Pressure as a handle on the change in volume per atom of ZrWO5 (I4mm)

In this exercise, the pressure is varied until the change in volume per atom of ZrWO5 (I4mm) lies within 1.00 % of -26.09 %. The change in volume per atom is calculated with PBEsol in Quantum ESPRESSO. Keep in mind that calculations are possible at 5, 10, 15 and 20 GPa only.

We start at 5 GPa and obtain -3.77 %.

Since the starting setting was an extreme one and its result came out too high, the search can only move in one direction. Trying 10 GPa gives -11.18 %.

From a linear estimate based on the last two runs, the target lies near 20.1 GPa. The closest setting we can use is 20 GPa, giving -30.20 %.

With the target between the values at 10 GPa and 20 GPa, a run at 15 GPa, which lies between them, gives -25.75 %.

This result lies within the tolerance, and the search ends here.